Here we have 12 crystals that contain sulfur. We want one whose minimum direct gap is 3.31 eV, give or take 0.10 eV. The runs use r2SCAN in Quantum ESPRESSO, one candidate at a time. The crystal structures were relaxed beforehand with PBEsol.

The table gives the known mean atomic mass of each candidate.

| candidate | mean atomic mass (u) |
|---|---|
| MgHg3S4 (Pm) | 94.3 |
| SiS2 (P4_12_12) | 30.7 |
| CsNaS (P4/nmm) | 62.7 |
| KLiZnS2 (I-4m2) | 35.1 |
| RbLaS2 (R-3m) | 72.1 |
| CdHgS2 (P3m1) | 94.3 |
| CsCuS2 (Cmcm) | 65.1 |
| Li2S (antifluorite) | 15.3 |
| CdS (rock salt) | 72.2 |
| BaPS3 (P2_1/c) | 52.9 |
| Cd2HgS3 (P3m1) | 86.9 |
| K2S3 (Cmc2_1) | 34.9 |

Among crystals that contain sulfur, a higher mean atomic mass mostly goes with a smaller minimum direct gap. Earlier results show this. It guides our choice. First we calculate CsNaS. Its minimum direct gap is 3.18 eV. The result is too low. A crystal with a lower mean atomic mass should help. We choose KLiZnS2, at 35.1 u, and get 3.18 eV. This is too low. So we pick a crystal with a lower mean atomic mass: SiS2, with 30.7 u. It gives 3.27 eV. It is within the tolerance, so the search ends with this crystal.